Let me now determine at which strain along [001] under uniaxial stress the minimum direct gap of MoTeS (Cm) equals 0.968 eV to within 0.007 eV. I calculate it with PBE+D3(BJ), running VASP. Runs are possible at 0, +1.5, +3 and +4.5 %, and at no other settings.

At 0 % I obtain 1.007 eV.

My first run used a setting at one end of the range, and the value came out too high. That leaves settings on one side only, so I try +1.5 % next, which gives 0.966 eV.

This is near enough to 0.968 eV, and the search is finished.

For exactly 0.968 eV, interpolation between the runs gives about +1.43 %.